### Which of the films with (11-20) faces has the wanted surface energy

The aim is to find, among 9 films with (11-20) faces, one with a surface energy of 1.17 J/m², within 0.07 J/m². Candidates are calculated one by one with MACE-MPA-0+D3(BJ) in MACE 0.3.16. From earlier calculations, the mean nearest-neighbour distance is known for every candidate:

\begin{tabular}{lrrr}
\hline
candidate & crystal structure & film & mean nearest-neighbour distance (Å) \\
\hline
Al2Ga2InSb5(11-20) & R3m & 6.7 Å & 2.654 \\
ZnGeN2(11-20) & R3m & 6.4 Å & 1.855 \\
GaAlN2(11-20) & P3m1 & 4.8 Å & 1.847 \\
TiSiC2(11-20) & P3m1 & 8.1 Å & 1.856 \\
HfTiSi2C4(11-20) & P3m1 & 4.9 Å & 1.837 \\
MnCdSe2(11-20) & R3m & 6.4 Å & 2.523 \\
Cd2TeSe(11-20) & R3m & 4.5 Å & 2.652 \\
LiNbO3(11-20) & R3c & 5.1 Å & 1.878 \\
In5Sb2AsP2(11-20) & R3m & 8.7 Å & 2.621 \\
\hline
\end{tabular}

The choice is guided by earlier results for films with (11-20) faces: where the mean nearest-neighbour distance is larger, the surface energy is mostly lower.

The first candidate is Al2Ga2InSb5(11-20), with a surface energy of 0.64 J/m². That is too low, so the next candidate has a smaller mean nearest-neighbour distance: MnCdSe2(11-20), at 2.523 Å. It gives 0.58 J/m². MnCdSe2(11-20) breaks the rule of thumb by moving away from the target. The mean nearest-neighbour distance is not the only factor. The search continues from here. Since the value is too low, LiNbO3(11-20) is tried next for its smaller mean nearest-neighbour distance of 1.878 Å. It gives 1.16 J/m². A match. Search finished after three runs.